The question here is at which shear strain between [010] and [001] the mean nearest-neighbour distance of ZrO2 (P2_1/c) reaches 2.0866 Å, within 0.0006 Å. We'll answer it with r2SCAN calculations in the unnamed plane-wave code. We can only run it at 0, +2.25, +4.5 and +6.75 %, so those are the settings to pick from.

Starting at 0 %, we get 2.0877 Å. Too high on the first try, and that was at the end of the range, so there is nothing further in that direction. We go to +4.5 %, which comes out at 2.0804 Å. The target lies between the results at 0 % and +4.5 %, so we try +2.25 %, which sits between them. It gives 2.0863 Å. So we're within the tolerance, and that ends the search.